To find the shear strain between [11-20] and [1-100] that gives CdTe (wurtzite) a minimum direct gap of 1.65 eV (within 0.01 eV), I ran VASP with DSH at several settings. The structures were relaxed first, with HSE06. These calculations used them as they were. We can only run it at 0, +1.2, +2.4 and +3.6 %.

At +3.6 %, the result was 1.61 eV. The value from the first run was too low, and that run already used an extreme setting. So the search can only go one way. +1.2 % comes next and gives 1.67 eV. Drawing a straight line through the last two points gives about +2.0 %. The closest I could run was +2.4 %, which gave 1.65 eV. This lies within the tolerance of the target. The search took three runs.

This table sums up the runs above, in order.

```
strain (%)  minimum direct gap (eV)
3.6                            1.61
1.2                            1.67
2.4                            1.65
```